Selecting crystals of three elements by their net spin moment per atom outside the frozen 4f shells: a worked example

Goal: among 12 crystals of three elements, find one whose net spin moment per atom outside the frozen 4f shells is 0.992 μB within 0.040 μB. Method: PBE+U calculations in VASP, one candidate after another. Each candidate's volume per atom is known from earlier calculations. The values are:

| candidate | structure | volume per atom (Å³) |
|---|---|---|
| PrGdS3 | Cmcm | 24.76 |
| Tm2V2O7 | Fd-3m | 11.46 |
| Pr2GdGa12 | Immm | 20.61 |
| Pm4GdAl15 | R-3m | 20.33 |
| DyVO3 | Pnma | 11.64 |
| ErMnO3 | P6_3cm | 12.57 |
| Dy2V2O7 | Fd-3m | 11.75 |
| Eu4DyCd24 | I-43m | 25.06 |
| Er2Mn2O7 | Fd-3m | 11.25 |
| PrCoO3 | Pnma | 12.01 |
| HoMnO3 | P6_3cm | 12.76 |
| SmCrO3 | Pnma | 11.78 |

Earlier results for crystals of three elements show that those with a larger volume per atom mostly have a larger net spin moment per atom outside the frozen 4f shells. This rule guides the choice of the next candidate. We start with PrGdS3, which gives 1.400 μB. The result is above the target. The next choice is a crystal with a smaller volume per atom: Pm4GdAl15, at 20.33 Å³. It gives 0.354 μB. This is too low, so the next candidate should have a larger volume per atom. We take Pr2GdGa12, whose volume per atom is 20.61 Å³. It gives 0.495 μB. The search stops after three runs without a result. According to the results so far and the guiding rule, the volume per atom of the wanted crystal should lie between 20.61 Å³ and 24.76 Å³. No candidate left untried lies within this interval. The closest value came from PrGdS3: 1.400 μB.